A set minimum direct gap sought among crystals of three elements

The question was which of 13 crystals of three elements came to a minimum direct gap of 5.986 eV, within 0.200 eV. Candidates were calculated one after the other with HSEsol in VASP. The calculations started from structures already relaxed with PBEsol. The mean atomic mass of each candidate was already known:

| candidate | mean atomic mass (u) |
|---|---|
| Al2SbP (P3m1) | 51.7 |
| In3Sb2As (I-4m2) | 110.5 |
| NaFeS2 (P4_12_12) | 35.7 |
| ZnPdP4 (Pc) | 49.3 |
| LaScO3 (P-3m1) | 46.4 |
| Ca3BiP (Pm-3m) | 72.0 |
| KLaTe2 (R-3m) | 108.3 |
| GaIn3N4 (P-43m) | 58.8 |
| Tl2IBr (P4/mmm) | 153.9 |
| W2MoSi6 (C222) | 70.2 |
| InCuSe2 (P-4m2) | 84.1 |
| TiGe2O6 (C2) | 32.1 |
| SnPb3Te4 (R3m) | 156.3 |

Guide for the choice: in earlier results for crystals of three elements, those with a higher mean atomic mass mostly had a smaller minimum direct gap.

First candidate: W2MoSi6. Its minimum direct gap came out as 1.021 eV. Too low, so a crystal with a lower mean atomic mass was taken next: TiGe2O6 (mean atomic mass 32.1 u). It gave 6.024 eV. The value fell within the tolerance, so the search ended with this crystal.